The density of 12 crystals of two elements is to be calculated with RPBE+D3 in VASP 6.6.1, one candidate at a time, until one meets 2.4 g/cm³ within 0.3 g/cm³.

The mean atomic mass is already known for every candidate and is listed in the table below.

<table>
<tr><th>candidate</th><th>structure</th><th>mean atomic mass (u)</th></tr>
<tr><td>PbTe</td><td>rock salt</td><td>167.40</td></tr>
<tr><td>TlBi2</td><td>P6/mmm</td><td>207.45</td></tr>
<tr><td>TaS2</td><td>P6_3/mmc</td><td>81.69</td></tr>
<tr><td>Ta2N</td><td>CdI2 type</td><td>125.30</td></tr>
<tr><td>BeTe</td><td>zinc blende</td><td>68.31</td></tr>
<tr><td>YbAl3</td><td>Cu3Au type</td><td>63.50</td></tr>
<tr><td>Nb2N</td><td>P-3m1</td><td>66.61</td></tr>
<tr><td>KBr</td><td>rock salt</td><td>59.50</td></tr>
<tr><td>In2Au</td><td>antifluorite</td><td>142.20</td></tr>
<tr><td>GaAs</td><td>zinc blende</td><td>72.32</td></tr>
<tr><td>CdO</td><td>rock salt</td><td>64.20</td></tr>
<tr><td>KI</td><td>rock salt</td><td>83.00</td></tr>
</table>

For crystals of two elements, earlier results indicate that the density is mostly higher where the mean atomic mass is higher, and the search made use of this.

Starting with Ta2N, the calculated density is 15.7 g/cm³. To bring the result down, we choose a crystal with a lower mean atomic mass, KBr at 59.50 u, which gives 2.5 g/cm³. Its value matches the target of 2.4 g/cm³ within the tolerance, so this crystal is the one the search was looking for.